The goal is a volume per atom of 18.508 Å³ for Ti2SeS3 (P3m1), with a tolerance of 0.030 Å³. We vary the biaxial strain in the (0001) plane and calculate each case with PBE+D3(BJ) in VASP. Only a fixed set of settings can be run: -2.4, -1.6, -0.8 and 0 %.

A first calculation at 0 % gives 19.186 Å³.

Here the result is too high. Since stretching a crystal usually gives it more volume, we can tell where to look rather than guess. The next run uses −1.6 %, and it yields 18.721 Å³.

Following the straight line through the last two runs leads to about −2.33 %. So the next run is at −2.4 %, which yields 18.487 Å³.

This meets the target of 18.508 Å³ within the tolerance. The search took three runs.